Sought: the biaxial strain in the (001) plane at which AlCo (CsCl type) has a density of 6.14 g/cm³, within 0.01 g/cm³. Calculations with rVV10 in VASP 6.6.1. The available settings are limited to -1.5, -1, -0.5 and 0 %.

The first run, at 0 %, gives 6.10 g/cm³.

−1 % comes next, because the value is too low and stretching a crystal usually lowers its density. It yields 6.17 g/cm³.

A straight line through the last two runs reaches the target at about −0.57 %. The nearest available setting, −0.5 %, gives 6.14 g/cm³.

The search is complete after three runs, as this result lies within tolerance.

Below are all runs, in the order they were made.

| strain (%) | density (g/cm³) |
|---|---|
| 0 | 6.10 |
| −1 | 6.17 |
| −0.5 | 6.14 |